This part records a search among 13 crystals that contain sulfur for a volume per atom of 22.182 Å³, within 0.600 Å³. Each candidate was calculated on its own with CAM-B3LYP in VASP 6.6.1.

Here are the candidates with their mean atomic mass, which I had before the search.

| candidate | mean atomic mass (u) |
|---|---|
| AlAgS2 (P3m1) | 49.7 |
| HgPbS2 (P-4m2) | 118.0 |
| ZnCu2SnSe2S2 (Fmm2) | 66.7 |
| AlCd2AgS4 (I-42m) | 61.0 |
| Zn2AlAgS4 (I-42m) | 49.2 |
| PbS (zinc blende) | 119.6 |
| HgPb3S4 (P-43m) | 118.8 |
| ZnAlCdAgS4 (I-4) | 55.1 |
| HgS (zinc blende) | 116.3 |
| LiInS2 (R-3m) | 46.5 |
| TiZnCu2Se2S2 (Fmm2) | 57.8 |
| Al2GaAg3S6 (P31m) | 53.3 |
| Hg3PbS4 (P-43m) | 117.2 |

I chose candidates using a trend from earlier results for crystals that contain sulfur. Within this group, a higher mean atomic mass is mostly accompanied by a larger volume per atom.

First I calculated HgPb3S4 and got 33.796 Å³. Since the result was too high, the next candidate needed a lower mean atomic mass. I chose ZnAlCdAgS4, with 55.1 u, and got 22.105 Å³. With this result within the tolerance, the search is over after two runs, and this is the crystal I was after.